Identifying a crystal with a prescribed minimum direct gap among films that contain nitrogen

This section searches 11 films that contain nitrogen for one whose minimum direct gap equals 3.04 eV, allowing a deviation of 0.07 eV. Each candidate is calculated separately in GPAW with PBE.

Values of the mean nearest-neighbour distance, obtained in earlier calculations, are available for all candidates and are given below.

```
candidate        crystal structure   film  mean nearest-neighbour distance (Å)
CaHfPN(11-20)                  R3m  3.5 Å                                2.235
YN(001)                  rock salt  7.4 Å                                2.369
ZnSiN2(11-20)                 R-3m  8.5 Å                                1.858
B6As2PN3(10-10)               P31m  8.9 Å                                1.623
MgSiN2(100)                 Pna2_1  8.0 Å                                1.778
InN(11-20)                wurtzite  5.4 Å                                2.110
In2AsN(100)                 Pmn2_1  5.8 Å                                2.256
ScAlN2(110)                 P4/mmm  6.5 Å                                2.079
AlB2N3(010)                     Cm  6.6 Å                                1.536
BN(110)                zinc blende  7.7 Å                                1.516
YScInN3(010)                  Imm2  7.1 Å                                2.292
```

In selecting candidates, use is made of the observation, based on earlier results for films that contain nitrogen, that a larger mean nearest-neighbour distance is mostly associated with a smaller minimum direct gap.

The search begins with InN(11-20), for which the calculation gives 0.37 eV. The result is below the target, which points to a crystal with a smaller mean nearest-neighbour distance. For BN(110), with a mean nearest-neighbour distance of 1.516 Å, the value obtained is 3.06 eV. This crystal is therefore the one that was sought, and the search ends after two runs.